The question addressed here is the share of I replaced by Br needed for the band gap of MgI2 (single layer) to reach 4.593 eV within 0.070 eV. It is answered by PBEsol calculations run in SIESTA. Calculations are available only at 0, 37.5, 62.5, 87.5 and 100 %.

The first run, at 62.5 %, gives 4.008 eV. This is too low, and a single run does not show which direction raises it, so a second run is made at 37.5 %. It gives 3.720 eV. Reversing the direction of the last step, the next run at 100 % gives 5.107 eV. From a linear estimate through the last two points, the target lies at about 77 %. The next run therefore uses 87.5 % and gives 4.617 eV. With this result inside the tolerance, the search is complete.